How the transverse strain of Si2GeC (P-4m2) depends on strain along [110] under uniaxial stress

We want the strain along [110] under uniaxial stress at which Si2GeC (P-4m2) has a transverse strain of −0.36 %, give or take 0.04 %. I used PBEsol in GPAW to find it. The runs are limited to -1.6, -0.8, +0.8 and +1.6 %.

The first run, at +0.8 %, gives −0.22 %.

The current value is too high. The relevant fact here is that a crystal that is stretched in one direction usually shrinks across it. Following it, the next setting is +1.6 %. That run gives −0.44 %.

I ran out of settings to try. The target of −0.36 % is bracketed by +0.8 % and +1.6 %, which sit next to each other. Neither result is close enough. The best available is +1.6 %, at −0.44 %. Drawing a straight line between the two results, the target would fall at about +1.31 %.